Finding the biaxial strain in the (100) plane that gives B3As2P (Imm2) a chosen volume per atom

This page records a search for the biaxial strain in the (100) plane at which the volume per atom of B3As2P (Imm2) comes to 12.982 Å³, with a tolerance of 0.030 Å³. All runs use PBEsol+D3(BJ) in Quantum ESPRESSO. Only the settings 0, +0.8, +1.6 and +2.4 % are available for runs.

The search begins with a run at 0 %, giving 12.629 Å³.

As stretching a crystal usually gives it more volume, and the result so far is too low, +1.6 % is tried next. It yields 12.978 Å³.

That is close enough to the target of 12.982 Å³, and the search stops after two runs.